This entry searches 13 films that contain tellurium for an ionisation energy of 5.40 eV within 0.03 eV. Each candidate is calculated in turn with r2SCAN in the unnamed plane-wave code.

For each candidate, the band gap is known from earlier calculations:

```
candidate	crystal structure	film	band gap (eV)
MgZn4Te5(11-20)	R3m	8.7 Å	2.4
Cu2GeTeS2(100)	Imm2	3.9 Å	0.7
Ag2GeTeS2(100)	Imm2	6.2 Å	0.9
Ag2SnTe2Se(010)	Cmc2_1	6.7 Å	1.1
ZnCd2Hg3Te3S3(010)	Cm	6.5 Å	1.3
Zn2CdTe3(100)	I-4m2	4.4 Å	2.4
Sn2Te5(010)	C2/m	8.6 Å	0.8
GeSn4Te5(110)	I4	13.9 Å	1.0
BaMo3Te3(0001)	P6_3/m	4.6 Å	1.1
Zn4TeSe2S(100)	I-42m	5.7 Å	2.5
In2CuAgTe2Se2(100)	C2	12.2 Å	0.9
Ge2SnTe2S(010)	Cm	8.4 Å	0.9
ZnTe(110)	zinc blende	17.3 Å	2.1
```

The candidates are films that contain tellurium. Earlier results for films that contain tellurium indicate that a larger band gap mostly comes with a higher ionisation energy, and this guides which candidate is tried.

First candidate: BaMo3Te3(0001), giving 4.81 eV.

The next candidate, ZnTe(110), has a larger band gap of 2.1 eV and gives 5.40 eV.

With this result the crystal meets the target of 5.40 eV, after two runs in all.